From 13 crystals of space group Amm2, a crystal with an effective electron mass of 1.10 mₑ, within 0.03 mₑ, is to be found. Candidates are calculated singly with r2SCAN in VASP. Structures relaxed beforehand with PBEsol were used. From previous calculations, the minimum direct gap is available for each candidate. These values are given below.

| candidate | minimum direct gap (eV) |
|---|---|
| La2YScO6 | 4.15 |
| ZrSnPb2O6 | 2.76 |
| BaCaTi2O6 | 2.90 |
| TiSnPb2S6 | 1.64 |
| ScTaPb2O6 | 3.24 |
| ZnCdGe4O10 | 1.82 |
| La2YAlO6 | 3.61 |
| KHf2BiO6 | 4.42 |
| Ca2TiSnO6 | 3.98 |
| CrMoO6 | 2.22 |
| Na5LiS6 | 2.06 |
| BaTi2PbO6 | 2.83 |
| SrHf2PbS6 | 1.34 |

The choice is guided by a trend seen in earlier results for crystals of space group Amm2: the minimum direct gap and the effective electron mass mostly rise together. For BaCaTi2O6, the first candidate, the effective electron mass comes out as 0.72 mₑ. Since the value is too low, La2YScO6 is calculated next for its larger minimum direct gap of 4.15 eV. The result is 1.03 mₑ. Too low. A larger minimum direct gap is chosen next, that of KHf2BiO6 (4.42 eV), which yields 1.12 mₑ. This matches 1.10 mₑ within the tolerance, so the search is concluded with this crystal.